Finding the biaxial strain in the (100) plane that gives W4Te3Se5 (Cm) a target mean nearest-neighbour distance

Using the unnamed code at the PBE+D3(BJ) level, we search for the biaxial strain in the (100) plane that brings the mean nearest-neighbour distance of W4Te3Se5 (Cm) to 2.5875 Å within 0.0007 Å. The accessible settings are limited to -0.8, 0, +0.8 and +1.6 %.

The first run, at 0 %, gives 2.5832 Å. Physical reasoning sets the next step: stretching a crystal usually moves its atoms apart. As the value is too low, the search continues at +0.8 % and obtains 2.5879 Å. This lies within the tolerance of the target, so the search ends after two runs. Between the runs, interpolation puts exactly 2.5875 Å at approximately +0.732 %.